Among 11 crystals of four elements, one with a longitudinal speed of sound of 6.73 km/s, within 0.10 km/s, is to be found. Candidates are calculated one at a time with MACE-MPA-0 in MACE.

The candidates and their mean nearest-neighbour distance, taken from earlier calculations:

| candidate | mean nearest-neighbour distance (Å) |
|---|---|
| Sr2ZrHfO6 (P4/mmm) | 2.25 |
| Pb8TeSe6S (P2/m) | 3.10 |
| Ti3NbSi2Ge2 (Pmmm) | 2.61 |
| Hf2NbAl3C6 (C2) | 2.20 |
| Fe3CoNi6Pt2 (Pm) | 2.53 |
| ZrNbVN3 (I4mm) | 2.11 |
| Zr2V3W4Mo (Cmm2) | 2.65 |
| In6Sb3As2P (Cm) | 2.78 |
| Sr2ScNbO6 (Amm2) | 2.12 |
| Sr2ZrPbO6 (P4/m) | 2.23 |
| BaNb2PbO6 (Fm-3m) | 2.24 |

Previous results for crystals of four elements indicate that a larger mean nearest-neighbour distance mostly comes with a lower longitudinal speed of sound. Candidates were chosen with this in mind.

For Sr2ZrPbO6, taken first, the longitudinal speed of sound is 5.84 km/s.

Below target, so the next candidate has a smaller mean nearest-neighbour distance: ZrNbVN3 at 2.11 Å, giving 7.59 km/s.

A straight line through the last two results puts the target at a mean nearest-neighbour distance of about 2.17 Å. Of those left, Hf2NbAl3C6 comes nearest (2.20 Å) and gives 6.67 km/s.

The crystal sought has been found.